Finding the pressure that gives Co8SiGe3 (Imm2) a chosen mean nearest-neighbour distance

For Co8SiGe3 (Imm2), we look for the pressure that gives a mean nearest-neighbour distance of 2.338 Å, to within 0.002 Å. Each run is a MACE-MPA-0 calculation in MACE. Only the settings 0, 4, 8 and 16 GPa are open to calculation, and no values in between can be tried.

We begin at 0 GPa and obtain 2.350 Å. So far the value is too high. Physics gives a clear hint here: pressure usually brings the atoms closer together. Following that hint, we move to 4 GPa and obtain 2.337 Å. The search is finished, since this value is close enough to 2.338 Å. It took two runs.